Among 10 crystals of space group P4/mmm, one with a density of 10.73 g/cm³ is sought. The tolerance is 0.20 g/cm³. Candidates are calculated one after the other with PBEsol in VASP. The mean atomic mass needs no calculation here. The known values are listed below.

| candidate | mean atomic mass (u) |
|---|---|
| BaCa2BiN | 88 |
| FeSnPb2O6 | 68 |
| NiPtRu2 | 114 |
| Sc2SnPbO6 | 51 |
| LuScAl2O6 | 37 |
| Ba2TaAlO6 | 58 |
| Hf2AlCu | 112 |
| Ti2Al5Co | 36 |
| Ba2NbRuO6 | 56 |
| HfNbSiC | 78 |

The candidates are crystals of space group P4/mmm. For such crystals of space group P4/mmm, earlier results link a higher mean atomic mass with a higher density in most cases. The choice relies on this link. The opening candidate is NiPtRu2, with a result of 14.44 g/cm³. That is too high. The next candidate has a lower mean atomic mass. It is HfNbSiC, with a mean atomic mass of 78 u. It gives 8.86 g/cm³. Drawn straight through the last two results, the line meets the target near 90 u in mean atomic mass. BaCa2BiN comes nearest of the rest, at 88 u. The value is 5.46 g/cm³. For BaCa2BiN, the value went the wrong way. The rule of thumb failed here. The mean atomic mass alone does not decide. The search continues. To bring the value up toward the target, we pick a crystal with a higher mean atomic mass, namely Hf2AlCu with 112 u. It yields 10.85 g/cm³. It matches the target of 10.73 g/cm³. The search stops after four runs.